The thickness of a film with (11-20) faces is sought at which AlGa3AsP3 (R3m) has an ionisation energy of 5.528 eV within 0.010 eV. Each run is an SCAN calculation in VASP. Geometries come from a prior relaxation with PBEsol. Settings other than 3.9, 5.8, 7.8 and 9.7 Å are not available.

A first run at 5.8 Å yields 5.584 eV. Too high. One run gives no direction, so a second is made at 3.9 Å: 5.814 eV. The last step moved away from the target, so 7.8 Å, on the other side, comes next: 5.582 eV. The change went the right way but not far enough. At 9.7 Å, further on, the result is 5.523 eV. The result is within the tolerance, so the search stops here, after four runs.